The question: at which share of B replaced by Al does the Poisson's ratio of BP (zinc blende) reach 0.1655, within 0.0100? We answer it with PBEsol calculations in ABINIT 10.8.3. Only 0, 25, 50, 75 and 100 % can be used as settings.

First run: 75 %. Result: 0.2563. That is above the target. A single run cannot tell the direction, so we also try 100 %. It gives 0.2744. Wrong direction. Next run: 50 %, on the other side. Result: 0.2328. That moved toward the target but did not reach it. We continue to 25 %, which gives 0.1989. A straight line through the last two runs reaches the target at about 0 %. The nearest available setting is 0 %. It gives 0.1338. Result: no setting works. 0 % and 25 % sit next to each other and bracket 0.1655. Neither is close enough. The nearest is 0 % at 0.1338. Interpolating linearly between them gives about 12 %.